The task was to find which of 11 crystals that contain tantalum had a formation energy of -0.992 eV/atom, within 0.100 eV/atom. The formation energy was calculated with SevenNet-l3i5 in SevenNet for one candidate at a time. The table below gives the mean atomic mass of every candidate, which was known beforehand.

| candidate | mean atomic mass (u) |
|---|---|
| TaSbO5 (Amm2) | 54.7 |
| TaW2MoCN3 (P3m1) | 87.3 |
| Ta2Nb3N5 (C2/m) | 71.1 |
| TaBO4 (I4_1/amd) | 42.6 |
| LiTaO3 (Cmcm) | 47.2 |
| TaNb2In (P2/m) | 120.4 |
| YTaO4 (P2_1/c) | 55.6 |
| MgTaInC (P-6m2) | 83.0 |
| Ta2CrC3 (C2/m) | 75.0 |
| Ta2AlRu3 (P4/mmm) | 115.3 |
| Ta2Nb4HgSn (Pm) | 131.6 |

For crystals that contain tantalum, earlier results had shown that the mean atomic mass and the formation energy mostly rose together, with a higher mean atomic mass giving a higher formation energy. We relied on this when choosing. The first candidate was LiTaO3, whose formation energy came out at -2.565 eV/atom. Because the last result was too low, TaW2MoCN3, with a higher mean atomic mass of 87.3 u, was calculated next and gave -0.307 eV/atom. A linear estimate from the last two results placed the target near a mean atomic mass of 75.1 u. The closest remaining candidate was Ta2CrC3 (75.0 u), which gave -0.327 eV/atom. The result was above the target, and we moved to a lower mean atomic mass with YTaO4 (55.6 u), which gave -3.193 eV/atom. A straight line through the last two results put the target at a mean atomic mass of about 70.5 u. Of the candidates left, Ta2Nb3N5 came nearest, at 71.1 u, and it gave -0.932 eV/atom. This was the crystal we had been looking for, and the search ended there.